Here we search for the biaxial strain in the (0001) plane that gives CdCN2 (R-3m) a maximum zone-centre phonon frequency without LO shift of 2044.69 cm⁻¹, within 1.00 cm⁻¹. Each run is a calculation with r2SCAN+D3(BJ)-ATM in the unnamed plane-wave code. We can only run the calculations at the following settings: -1, -0.5, 0, +0.5 and +1 %. Values in between are not available.

The first run, at 0 %, gives 2049.23 cm⁻¹. Too high. To see which way the value moves, we need a second run, this time at -0.5 %. It gives 2054.25 cm⁻¹. If we draw a straight line through the last two results, it hits the target at about +0.45 %. We run the nearest available setting, +0.5 %, and get 2044.22 cm⁻¹. This result is within the tolerance, and we are done after three runs.